We want the strain along [0001] under uniaxial stress at which SiGe3 (P-6m2) has a minimum direct gap of 0.779 eV, within 0.030 eV. The calculations for this are done with HSEsol in VASP 6.6.1. The crystal structures themselves come from an earlier relaxation with r2SCAN, a separate method. We can only run the calculations at the following settings: -3, -1.5, 0, +1.5 and +3 %. Values in between are not available.

Our first run is at +3 %. It gives 1.060 eV.

Here is what we know so far: the first run used the end of the range, and its value is too high. The remaining settings all lie on one side of it. Trying +1.5 % next, we get 1.029 eV.

Good direction, but not enough. We try 0 %, further on, which gives 0.918 eV.

With a straight line through the two latest results, we expect the target near -1.9 %. The nearest setting we have is -1.5 %, and there we get 0.787 eV.

This falls within the tolerance, so the search is finished.